**Which of the crystals that contain arsenic has the band gap we want**

Which of these 14 crystals that contain arsenic has a band gap of 1.75 eV, within 0.05 eV? We'll check them one by one, using HSE06@PBE in GPAW. The geometries here were relaxed with PBEsol first. These calculations used them as they were.

For each candidate we already know the mean atomic mass. Here it is:

| candidate | mean atomic mass (u) |
|---|---|
| Al3Ga2InAs6 (Pm) | 65.40 |
| AlGaIn2As4 (P-42m) | 78.25 |
| Y2AlGaAs4 (Cm) | 71.78 |
| Ga3InAsP3 (Cm) | 61.48 |
| B3AsP2 (I-4m2) | 28.22 |
| Ga3AsP2 (P3m1) | 57.67 |
| K4HgAsP (R3m) | 66.13 |
| Al4GaAs5 (Imm2) | 55.23 |
| Al4Sb2AsP (Pmm2) | 57.17 |
| MgCdSn2As4 (I-4) | 84.23 |
| Ga6AsN5 (P31m) | 46.94 |
| Ga7As3P4 (R3) | 59.77 |
| Na3AsS3 (R3c) | 34.30 |
| Al5In2Sb4AsP2 (Cm) | 70.60 |

Here is a useful trend. Among crystals that contain arsenic, when the mean atomic mass is higher, the band gap is mostly smaller. Earlier results show this. We follow it. Let's begin with AlGaIn2As4. We get 0.95 eV. Too low. So next we want a lower mean atomic mass. That's Ga3AsP2, at 57.67 u. It gives 2.04 eV. The straight line through the last two results hits the target near 63.15 u in mean atomic mass. Of the crystals left, Ga3InAsP3 is nearest, with 61.48 u. It comes out at 1.79 eV. Good. This is the crystal we wanted.